**On the pressure required for a specified lattice parameter c in K5Br2N (P4/mmm)**

For K5Br2N (P4/mmm), the pressure is to be found at which the lattice parameter c equals 11.76 Å within 0.02 Å. To this end, a series of calculations is performed in UPET with PET-OMat-S. Runs were possible at 0, 0.5, 1 and 2 GPa only, and the discussion below is confined to these settings.

The first calculation, at 2 GPa, gives 11.33 Å. At 1 GPa, the calculation gives 11.51 Å. This setting was selected because the preceding value was too low and because pressure usually shortens the lattice parameters. The straight line defined by the last two results crosses the target at roughly -0.39 GPa. The run at 0 GPa, the nearest setting, gives 11.76 Å. This lies within the tolerance, and the search therefore ends after three runs.

The runs described above are collected in the table below, in the order in which they were carried out.

```
pressure (GPa),c (Å)
2,11.33
1,11.51
0,11.76
```